Search over pressure for a given volume per atom of Sb (R-3m)

Which pressure brings the volume per atom of Sb (R-3m) to 27.405 Å³, within 0.100 Å³? Calculations with PBEsol, done in VASP 6.6.1, settle this. Runs are possible only at 0, 1.5, 3 and 4.5 GPa.

First run at 0 GPa. Result: 29.801 Å³. Result so far: too high. From physics, pressure lowers the volume per atom. The search therefore continues with 3 GPa, which gives 28.100 Å³. A straight line through the last two runs reaches the target at about 4.2 GPa. The nearest available setting is 4.5 GPa. It gives 27.459 Å³. The target 27.405 Å³ is met within the tolerance. The search ends here.

All runs described above are given below, in order.

| pressure (GPa) | volume per atom (Å³) |
|---|---|
| 0 | 29.801 |
| 3 | 28.100 |
| 4.5 | 27.459 |